Which biaxial strain in the (110) plane brings the volume per atom of NaW7 (P-4m2) to 16.32 Å³ within 0.04 Å³? PBE runs in VASP 6.6.1 decide it. Runs are possible only at -3, -1.5, 0, +1.5 and +3 %.

Run 1, at 0 %, gives 16.54 Å³.

The value is too high. Since stretching a crystal usually gives it more volume, the next setting is -1.5 %, which gives 16.34 Å³.

Done: -1.5 % gives 16.34 Å³, close enough to 16.32 Å³, in two runs.